**Searching crystals of three elements for a chosen Debye temperature**

Here is our question. Which of 10 crystals of three elements has a Debye temperature of 267.7 K, within 10.0 K? We calculate the Debye temperature for one candidate at a time, using PET-OMAD-S in UPET. The next table shows one known value per candidate. It is the volume per atom, taken from earlier calculations.

<table>
<tr><th>candidate</th><th>structure</th><th>volume per atom (Å³)</th></tr>
<tr><td>Zr3HfSi8</td><td>Amm2</td><td>16.2</td></tr>
<tr><td>HfSnSe</td><td>P4/nmm</td><td>21.1</td></tr>
<tr><td>La3ScP4</td><td>Pm-3m</td><td>25.1</td></tr>
<tr><td>ZrInN2</td><td>P4/mmm</td><td>12.4</td></tr>
<tr><td>SnSiO4</td><td>I4_1/a</td><td>9.8</td></tr>
<tr><td>Ti4BeRu3</td><td>Im-3m</td><td>13.8</td></tr>
<tr><td>TiCu6Mo</td><td>Pmm2</td><td>12.4</td></tr>
<tr><td>BaMgGa3</td><td>I-4m2</td><td>23.1</td></tr>
<tr><td>Li6H5F</td><td>C2/m</td><td>7.9</td></tr>
<tr><td>Al4RhIr3</td><td>Im-3m</td><td>13.3</td></tr>
</table>

Earlier work on crystals of three elements gives us a hint. If the volume per atom is larger, the Debye temperature is mostly lower. We follow this hint when choosing.

First we calculate Li6H5F. The result is 1016.0 K. The value lies above the target. The next candidate should have a larger volume per atom. BaMgGa3 has 23.1 Å³, and it gives 260.2 K. That is a match. The crystal meets the target of 267.7 K, and the search ends after two runs.